## Target in-plane stress of Zr2SiGeS2 (P-4m2) via control of biaxial strain in the (001) plane

Target: in-plane stress of Zr2SiGeS2 (P-4m2) equal to 1.750 GPa, tolerance 0.400 GPa. Variable: biaxial strain in the (001) plane. Method: PET-OMat-S. Program: UPET 0.3.1. Runs are available only at the following settings: -1.6, -0.8, +0.8 and +1.6 %.

First run: setting +1.6 %, result 4.013 GPa. The current result is too high. It is known that more stretching needs more tensile stress. Accordingly, +0.8 % is chosen next. Result: 2.014 GPa. This meets the target within the tolerance, which concludes the search.